The task is to identify, among 12 sheets that contain tantalum, a crystal whose work function equals 6.92 eV within 0.05 eV. Calculations are performed with r2SCAN in GPAW for one candidate at a time. The following table lists the mean nearest-neighbour distance of each candidate, as known from earlier calculations.

| candidate | mean nearest-neighbour distance (Å) |
|---|---|
| TaWSe4 | 2.5509 |
| TaO2 | 2.0714 |
| TaW2S6 | 2.4190 |
| TaSnSeS3 | 2.4893 |
| Ta2WS6 | 2.4320 |
| HfTaTeSeS2 | 2.5658 |
| TaTeSe | 2.6628 |
| TaMoTe4 | 2.7470 |
| HfTaTe2S2 | 2.6000 |
| ZrHfTaS6 | 2.5028 |
| TaMoS4 | 2.4296 |
| TaTe2 | 2.8006 |

The choice of candidate follows a trend seen in earlier results for sheets that contain tantalum: where the mean nearest-neighbour distance is larger, the work function is mostly smaller.

For TaWSe4, with which the search opens, the result is 5.45 eV.

The result is below the target, so we continue with TaO2, a candidate with a smaller mean nearest-neighbour distance (2.0714 Å), and obtain 6.93 eV.

The crystal therefore matches the target within the tolerance and is the one the search was looking for.